The search covers 16 crystals that contain tin. Target: a Debye temperature of 620.65 K, tolerance 20.00 K. Each candidate is calculated separately with PBE in the unnamed plane-wave code. Candidate mean nearest-neighbour distances from earlier calculations are tabulated below.

\begin{tabular}{lrr}
\hline
candidate & structure & mean nearest-neighbour distance (Å) \\
\hline
Ti2Sn3O10 & Cmmm & 2.0025 \\
SiGeSn2O8 & Immm & 1.8804 \\
Ni3SnPbS2 & R-3m & 2.3662 \\
Sn4Te2SeS5 & Cm & 2.6728 \\
Sn2SeS & R-3m & 2.9553 \\
Zn2SnO4 & spinel & 2.0379 \\
GeSnO4 & Immm & 1.9498 \\
Lu3ScAu4Sn4 & P-43m & 2.8536 \\
CaSn2PbO6 & P4/mmm & 2.2062 \\
HfTiNi2Sn2 & Pmn2\_1 & 2.5770 \\
Ba2SrZr2SnO9 & Cmmm & 2.2526 \\
SnPb6Se7 & I4/mmm & 3.0801 \\
SrHf2SnO6 & Pmm2 & 2.1451 \\
LuAuSn & half-Heusler & 2.8837 \\
Ca4SnPbO8 & P2/m & 2.2141 \\
SnTe & rock salt & 3.2046 \\
\hline
\end{tabular}

Within crystals that contain tin, earlier results link a larger mean nearest-neighbour distance to a lower Debye temperature in most cases. The selection relies on this.

The search starts with CaSn2PbO6, which gives 467.90 K. The last value is too low. Moving to a smaller mean nearest-neighbour distance, the next candidate is SiGeSn2O8, with 1.8804 Å. It gives 625.04 K. This crystal is the one sought. The search is complete.